Goal: the pressure that brings the volume per atom of SnS2 (P6_3mc) to 21.61 Å³, within 0.20 Å³. Each run is a calculation with MACE-MPA-0+D3(BJ) in MACE. The calculations can be set up at 0, 2, 4, 6 and 8 GPa, and at no other settings.

The first run, at 4 GPa, gives 20.58 Å³. The value so far is too low. Since pressure lowers the volume per atom, the next run moves to 0 GPa, which gives 22.18 Å³. From the last two runs, a linear estimate gives 1.4 GPa. The closest setting available is 2 GPa, and it gives 21.25 Å³. Result: no suitable setting. 0 GPa and 2 GPa are adjacent, and the target of 21.61 Å³ falls between their values, though neither is within the tolerance. Of the two, 2 GPa is closer, giving 21.25 Å³. Linear interpolation suggests the target would be met at about 1.2 GPa.